A series of PBEsol calculations with the unnamed code was used to identify the biaxial strain in the (001) plane at which the mean nearest-neighbour distance of Ge4Pb (I-4m2) comes to 2.5596 Å, within 0.0020 Å. Calculations are available only at the following settings: 0, +1.2, +2.4 and +3.6 %.

The first setting, 0 %, gives a value of 2.5362 Å. It is known that stretching a crystal usually moves its atoms apart. As the value so far was too low, the search moved to +2.4 %, where the result was 2.5604 Å. With the target of 2.5596 Å reproduced within the tolerance, the search is complete.